# Finding the right share of Zn replaced by La for the mean nearest-neighbour distance of ZnO (zinc blende)

The goal is to find the share of Zn replaced by La at which the mean nearest-neighbour distance of ZnO (zinc blende) comes to 2.1672 Å, give or take 0.0200 Å. The tool for this is r2SCAN, run in VASP. Runs were possible at a fixed set of values, namely 0, 25, 50, 75 and 100 %.

A first run at 25 % returns 2.0809 Å. The result lies below the target. A second run, at 75 %, is needed to find the direction. It yields 2.4040 Å. Drawing a straight line through the last two results points to about 38 %. The closest setting we can use is 50 %. It gives 2.1755 Å. The value falls within the tolerance. With three runs, the search is complete.